The shear strain between [1-100] and [11-20] is sought at which the mean nearest-neighbour distance of GaSb (wurtzite) comes to 2.636 Å, to within 0.001 Å. Runs use PBEsol with GPAW. Calculations are available only at 0, +1.12, +2.25 and +3.38 %.

A first calculation at +3.38 % yields 2.632 Å.

Because the first run, at the end of the range, gave too low a value, all remaining candidates lie on one side. The next is +2.25 %, with a result of 2.636 Å.

The setting +2.25 % meets the target, giving 2.636 Å.